Target mean nearest-neighbour distance for TaC (rock salt) and the strain along [001] under uniaxial stress that gets there

The question is at what strain along [001] under uniaxial stress the mean nearest-neighbour distance of TaC (rock salt) reaches 2.2189 Å, to within 0.0008 Å. It is answered by calculations with MACE-MPA-0 in MACE. For reference, the available settings are 0, +1.2, +2.4 and +3.6 %, and no others.

First run at +1.2 %: 2.2293 Å.

As the value is too high and a single run gives no direction, the next run is at +3.6 %. It comes out at 2.2191 Å.

That is near enough to 2.2189 Å. Search finished after two runs.